**Locating the pressure that yields a desired density for W2SiC (R-3m)**

This section locates the pressure at which the calculated density of W2SiC (R-3m) equals 13.520 g/cm³, within 0.020 g/cm³. All runs use PBEsol in the unnamed code. Only the settings 0, 1.5, 3 and 4.5 GPa are admissible for the calculations.

A first calculation at 0 GPa returns 13.420 g/cm³.

The value obtained so far is too low. It is known that pressure raises the density, so the search moves to 1.5 GPa and obtains 13.510 g/cm³. The search ends at 1.5 GPa, where the result of 13.510 g/cm³ matches 13.520 g/cm³ within tolerance, after two runs.